**Which biaxial strain in the (001) plane gives YSc3Al2N6 (C2) the wanted mean nearest-neighbour distance**

This entry tracks a search over biaxial strain in the (001) plane for YSc3Al2N6 (C2). The target is a mean nearest-neighbour distance of 2.1342 Å within 0.0010 Å, and each run uses r2SCAN in the unnamed plane-wave code. We can run at -2, -1, 0, +1 and +2 %, with nothing in between.

Starting point -2 % yields 2.1114 Å. With the value too low and the fact that stretching a crystal usually moves its atoms apart, -1 % is the next setting to run. It yields 2.1193 Å.

Drawing a straight line through the two latest results puts the target at about +0.9 %, so +1 % is used as the nearest available setting. Result: 2.1341 Å. That is within tolerance, so the search stops here.